Controlling the mean nearest-neighbour distance of TiO2 (P4_2/mnm) through the strain along [001] under uniaxial stress

Calculations with LDA in CP2K were used to establish the strain along [001] under uniaxial stress at which TiO2 (P4_2/mnm) attained a mean nearest-neighbour distance of 1.9353 Å, with a tolerance of 0.0010 Å. The grid of settings comprised -1, 0, +1 and +2 % only.

A first calculation was made at 0 % and gave 1.9284 Å. The result was too low. It is known that stretching a crystal usually moves its atoms apart. The search therefore moved to +2 %, and this run gave 1.9433 Å.

The straight line through the previous two runs crossed the target at about +0.9 %. At +1 %, the setting nearest to this, the value was 1.9357 Å. This was within the tolerance, and the search ended.

The following table summarizes every run carried out for this section, in chronological order.

```
strain (%)  mean nearest-neighbour distance (Å)
0                                        1.9284
2                                        1.9433
1                                        1.9357
```